Below, the pressure is varied for CdPbTe2 (I4/mcm) until its minimum direct gap lies within 0.005 eV of 0.640 eV. The calculations were done in VASP with r2SCAN. Results can be looked up for the settings 0, 1.5, 3 and 4.5 GPa, but not for any intermediate setting.

We start at 0 GPa, which gives 0.652 eV. With the first run at the edge of the range and its value too high, there is just one direction left. We continue with 1.5 GPa and obtain 0.627 eV. No setting reaches the target. The neighbouring settings 0 GPa and 1.5 GPa give results on either side of 0.640 eV, but neither is within the tolerance. The closer one is 0 GPa, with 0.652 eV. A straight line between the two results reaches 0.640 eV at about 0.7 GPa.